**Searching crystals that contain zinc for a given maximum zone-centre phonon frequency without LO shift**

The question is which of 8 crystals that contain zinc has a maximum zone-centre phonon frequency without LO shift of 203.2 cm⁻¹, within 20.0 cm⁻¹. The maximum zone-centre phonon frequency without LO shift is calculated for one candidate at a time with PBE+D3(BJ) in CP2K.

The table below lists the volume per atom of each candidate, as known from earlier calculations.

```
candidate  structure  volume per atom (Å³)
ZnSiN2          P3m1                 10.53
MgZnSn2O6         R3                 11.76
ZnO           P6_422                 10.85
ZnAlCuP2        Pmmm                 17.41
ZnO        rock salt                  9.99
ZnCdTeSe        Pmm2                 28.59
ZnCd2Se3       I-4m2                 26.83
ZnPb3S4         R-3m                 23.33
```

In crystals that contain zinc, the volume per atom and maximum zone-centre phonon frequency without LO shift have tended to move in opposite directions in earlier results: a larger volume per atom mostly means a lower maximum zone-centre phonon frequency without LO shift. That guides the search.

First up is ZnAlCuP2, and its maximum zone-centre phonon frequency without LO shift is 340.1 cm⁻¹. Since the result is too high, I moved to a crystal with a larger volume per atom, namely ZnPb3S4 (23.33 Å³), which gives 251.8 cm⁻¹. Fitting a straight line to the last two results suggests a volume per atom of about 26.59 Å³. Among the remaining candidates, ZnCd2Se3 (26.83 Å³) is nearest, and it gives 209.0 cm⁻¹. So this is the one, and the search ends after three runs.